At which thickness of a film with (11-20) faces does the band gap of Mg2Cd2TeSe3 (P3m1) reach 2.060 eV, within 0.040 eV? PBE calculations in VASP 6.6.1 answer this. Calculations are limited to the settings 4.4, 6.6, 8.8 and 11 Å.

At 8.8 Å, the first result is 1.889 eV. The value falls short of the target. To find the direction, a second run is made at 11 Å. It gives 1.714 eV. The value moved away from the target, so we turn around and try 4.4 Å, which gives 2.492 eV. The target lies between the results at 4.4 Å and 8.8 Å, so the next run is at 6.6 Å: 2.034 eV. The result is close enough to 2.060 eV, and the search ends here.